Which of 13 crystals of space group C222 has a maximum zone-centre phonon frequency without LO shift of 269.83 cm⁻¹, to within 6.00 cm⁻¹? To answer this, the maximum zone-centre phonon frequency without LO shift is calculated for individual candidates in turn, using PET-OMat-S in UPET. The table below lists the bulk modulus of each candidate, as known from earlier calculations.

```
candidate   bulk modulus (GPa)
AlGa5As6                 60.49
ZrTi2TaSi8              141.00
Hf3NbSi8                142.87
CoNiSn8                  53.13
Zr3HfO8                 175.40
TiNbSi3Ge               150.36
TiNb2Si6                161.16
ZrHf2TaSi8              139.77
Ga6AsP5                  72.58
Ti2NbGe6                121.76
Si11Sn                   90.25
ZrHfTi2Si8              128.62
ZrTaNb2Si8              160.02
```

For crystals of space group C222, earlier results indicate that the maximum zone-centre phonon frequency without LO shift is mostly higher where the bulk modulus is higher. This trend is used to select the next candidate.

The search begins with ZrTaNb2Si8. Its maximum zone-centre phonon frequency without LO shift is calculated as 411.44 cm⁻¹.

Since the result exceeds the target, the next candidate should have a lower bulk modulus. This is Ti2NbGe6 (121.76 GPa), which gives 272.96 cm⁻¹.

The search is therefore complete, with this crystal as the result after two runs.